**Finding the biaxial strain in the (0001) plane that gives MgTe (wurtzite) a wanted density**

I ask at which biaxial strain in the (0001) plane the density of MgTe (wurtzite) reaches 3.620 g/cm³, within 0.004 g/cm³, and answer it with PBE calculations in VASP. Calculations can be done at -1, -0.5, 0, +0.5 and +1 % and at no other settings.

I start at +0.5 % and obtain 3.639 g/cm³. The value so far is too high. Since stretching a crystal usually lowers its density, I move to +1 %, which gives 3.618 g/cm³. This is within the tolerance, so I stop here. If I interpolate between the runs, exactly 3.620 g/cm³ falls at roughly +0.952 %.